At what shear strain between [0001] and [11-20] does the band gap of ScAlGaN3 (P3m1) come to 1.167 eV, within 0.010 eV? To find out, we ran LDA calculations in SIESTA at several settings. Because runs can only be done at 0, +1.8, +3.6 and +5.4 %, the question has to be settled at one of these settings.

The first run, at 0 %, gives 1.240 eV. The first run used the setting at the very end of the range, and its result came out too high. That leaves only the settings on one side of it, so the next run used +1.8 %, which gave 1.188 eV. That moved in the right direction without reaching the target, so we continue to +3.6 % and get 1.138 eV. No available setting gives a result within the tolerance. The target, 1.167 eV, falls between what +1.8 % and +3.6 % produce, and these two are neighbours in the range. Of them, +1.8 % comes closest at 1.188 eV. Interpolating linearly between the two results puts the target at roughly +2.6 %.